Task: among 9 crystals of the CsCl type, identify one whose formation energy is −0.237 eV/atom to within 0.030 eV/atom. The formation energy is obtained with MS2 calculations in VASP 6.6.1, one crystal at a time. For reference, earlier calculations provide the volume per atom of every candidate:

```
candidate  volume per atom (Å³)
RuSi                       12.4
MnZn                       12.8
FePd                       13.7
AgRu                       15.0
AlRu                       13.2
MnHg                       17.7
WSi                        13.8
MnAl                       12.5
OsSi                       12.6
```

Among crystals of the CsCl type, a larger volume per atom has mostly gone with a higher formation energy in earlier results, and we use this to choose.

Starting with MnHg, the calculated formation energy is 0.096 eV/atom.

Above target, so the next candidate has a smaller volume per atom. This is AgRu, at 15.0 Å³, giving 0.930 eV/atom.

Contrary to the rule of thumb, AgRu took the result further from the target. The volume per atom alone does not decide the matter, and we go on. Since the value exceeds the target, we choose a smaller volume per atom: MnAl (12.5 Å³), which gives −0.255 eV/atom.

This crystal therefore meets the requirement, which ends the search.